The question was which of 12 films with (101) faces that contain oxygen comes to a band gap of 0.89 eV, within 0.20 eV. I calculated the band gap one candidate at a time with PBEsol in the unnamed plane-wave code.

The following table gives the mean nearest-neighbour distance of all the candidates, as found in earlier calculations.

| candidate | crystal structure | film | mean nearest-neighbour distance (Å) |
|---|---|---|---|
| ZrO2(101) | – | 15 Å, O at the surface | 2.07 |
| HfGeO4(101) | I4_1/a | 8.8 Å | 1.82 |
| Y2BiO2(101) | I4/mmm | 3.7 Å | 2.33 |
| MgTaNbO6(101) | P-42_1m | 8.4 Å | 1.90 |
| Ba3Lu2O6(101) | I4/mmm | 8.4 Å | 2.23 |
| Bi2TeO2(101) | I4/mmm | 7.6 Å | 2.35 |
| Zr5Se2O8(101) | – | 15 Å, Se at the surface | 2.18 |
| Ba3Sc2O6(101) | I4/mmm | 8.1 Å | 2.17 |
| Ba2LuCu3O6(101) | P4/mmm | 3.6 Å | 1.99 |
| CaWO4(101) | I4_1/a | 14.2 Å | 1.88 |
| YVO4(101) | I4_1/a | 13.7 Å | 1.80 |
| HfO2(101) | P4_2/nmc | 5.8 Å | 2.08 |

Earlier results for films with (101) faces that contain oxygen show that those with a larger mean nearest-neighbour distance mostly have a smaller band gap, and I used this to guide the choice.

The search began with HfO2(101), at 4.19 eV. Being too high, the result pointed to a crystal with a larger mean nearest-neighbour distance. That was Bi2TeO2(101), at 2.35 Å, with a result of 0.95 eV. This is therefore the crystal the search was meant to find, reached after two runs.